## Which of the crystals that contain zirconium has the band gap we need

This search covers 11 crystals that contain zirconium and looks for a band gap of 0.36 eV within 0.03 eV, using LDA as implemented in FLEUR MaX-R8.1 for one candidate after another. Before these calculations, all structures had been relaxed with r2SCAN+D3(BJ). The table below lists the mean atomic mass of each candidate, which is already known.

| candidate | structure | mean atomic mass (u) |
|---|---|---|
| ZrHfTi2Se8 | P2/m | 83.10 |
| ZrS3 | P2_1/m | 46.85 |
| ZrSe2 | CdI2 type | 83.06 |
| ZrSeS | P3m1 | 67.42 |
| ZrTiSe4 | P2/m | 75.83 |
| ZrHfS4 | P-3m1 | 66.33 |
| ZrS2 | P6_3mc | 51.78 |
| ZrTiTe4 | P2/m | 108.25 |
| ZrReTe2S2 | P-6m2 | 99.46 |
| ZrHfTi2Te8 | P2/m | 115.52 |
| ZrSnSe3S | P3m1 | 79.82 |

To pick candidates we lean on earlier results for crystals that contain zirconium: those with a higher mean atomic mass mostly have a smaller band gap. We begin with ZrTiSe4 and obtain 0.00 eV. Since we fell short, we look for a lower mean atomic mass. ZrS2, at 51.78 u, gives 0.86 eV. A straight line through the last two results puts the target at a mean atomic mass of about 65.76 u. Of the candidates left, ZrHfS4 comes nearest (66.33 u), and it gives 0.76 eV. The result is above the target. We move to a higher mean atomic mass and pick ZrSeS (67.42 u), which gives 0.51 eV. This search ended without a match. Going by the results so far and the rule that guided the search, the crystal we want should have a mean atomic mass between 67.42 u and 75.83 u, but none of the candidates we have not yet tried falls in that range. The closest we came was ZrSeS, at 0.51 eV.